Target: a maximum zone-centre phonon frequency without LO shift of 606.56 cm⁻¹, within 20.00 cm⁻¹, among 12 crystals that contain nitrogen. Candidates are computed one by one using PBEsol in VASP.

Known values of the mean atomic mass for the candidates:

\begin{tabular}{lr}
\hline
candidate & mean atomic mass (u) \\
\hline
Hf2InN (P6\_3/mmc) & 121 \\
ZrSi5N8 (R-3m) & 25 \\
HfTaN2 (P-3m1) & 97 \\
MgGaN (P4/nmm) & 36 \\
InN (wurtzite) & 64 \\
YSc2AlN4 (I4/mmm) & 33 \\
Hf3AlN2 (Immm) & 98 \\
AlB3N4 (P-43m) & 14 \\
MgGa2GeN4 (I-4) & 37 \\
CdSiN2 (R3m) & 42 \\
ScGaB2N4 (Cm) & 24 \\
Y3CdN (Pm-3m) & 79 \\
\hline
\end{tabular}

Among crystals that contain nitrogen, a higher mean atomic mass has mostly gone with a lower maximum zone-centre phonon frequency without LO shift in earlier results. The choice follows this.

We start with YSc2AlN4, which gives 537.68 cm⁻¹.

Since the value is too low, we pick ScGaB2N4 with its lower mean atomic mass (24 u) and obtain 972.40 cm⁻¹.

Since the value is too high, we pick ZrSi5N8 with its higher mean atomic mass (25 u) and obtain 925.69 cm⁻¹.

No untried candidate has a mean atomic mass between 25 u and 33 u, the range indicated by the results and the search rule. The search therefore ends after three runs without a match, with YSc2AlN4 closest at 537.68 cm⁻¹.